This search looks for the strain along [100] under uniaxial stress that gives Sr2MoO4 (I4/mmm) a volume per atom of 13.98 Å³, within 0.02 Å³. All runs use PBEsol in VASP. Calculations can be done for -2.4, -1.2, 0, +1.2 and +2.4 % and for no other settings.

The search starts at 0 %, which gives 13.81 Å³.

The result is too low. From physics, stretching a crystal usually gives it more volume. That points to +2.4 % as the next setting. +2.4 % gives 13.98 Å³.

The target was 13.98 Å³. This result is within the tolerance. No further runs are needed.